Search over the share of Si replaced by Sn for La2AuPt3Si4 (Amm2), target mean nearest-neighbour distance 2.845 Å, tolerance 0.010 Å. Method PET-OMat-S, program UPET. Runs can be set up at 0, 25, 50, 75 and 100 %. Intermediate settings are not possible.

Starting at 50 %, the result is 2.694 Å. The value is below the target, and the direction is not yet known. Second run at 75 % gives 2.695 Å. Still short of the target. Next run further on, at 100 %: 2.842 Å. That meets the target 2.845 Å within tolerance. Search stopped after three runs.